Our goal: tune the biaxial strain in the (001) plane until the minimum direct gap of BPO4 (I-4) comes to 7.978 eV, to within 0.005 eV. Each run is an LDA calculation done in CP2K. Keep in mind that runs are possible only at 0, +0.5, +1 and +1.5 %, and at no other setting.

First we try 0 %. The result is 8.047 eV.

Since the first run sat at one end of the range and its value was already too high, there is only one direction left to go. So we move to +0.5 %, which gives 8.013 eV.

Putting a straight line through the last two results puts the target at roughly +1.01 %. The closest setting is +1 %, and there we get 7.979 eV.

That falls within the tolerance, so we are done.